Which of 10 crystals of space group P-62m that contain tellurium has a density of states near the Fermi level of 1.200 states/eV per atom, within 0.030 states/eV per atom? We calculate the density of states near the Fermi level for one candidate at a time with PBEsol in VASP.

Previous calculations provide the mean nearest-neighbour distance of each candidate. The table lists them.

| candidate | mean nearest-neighbour distance (Å) |
|---|---|
| Zr6NiTe2 | 2.7923 |
| In3Te3N | 2.4848 |
| Sc6VTe2 | 2.8273 |
| Sc3Te3N | 2.4177 |
| Zr6TiTe2 | 2.8397 |
| Sc6NiTe2 | 2.8193 |
| Sc6CoTe2 | 2.8058 |
| Sc6RhTe2 | 2.8427 |
| Sc6GaTe2 | 2.8564 |
| La8Te | 3.3759 |

For crystals of space group P-62m that contain tellurium, earlier results link a larger mean nearest-neighbour distance to a higher density of states near the Fermi level in most cases. The choice of candidates follows this rule.

We start with Zr6NiTe2 and obtain a density of states near the Fermi level of 0.605 states/eV per atom. This is too low, so the next candidate has a larger mean nearest-neighbour distance: La8Te, with 3.3759 Å. It gives 1.493 states/eV per atom. This is too high, so the next candidate has a smaller mean nearest-neighbour distance: Sc6GaTe2, with 2.8564 Å. It gives 1.187 states/eV per atom. The calculation for Sc6GaTe2 gives 1.187 states/eV per atom, which meets the target. In total the search needed three runs.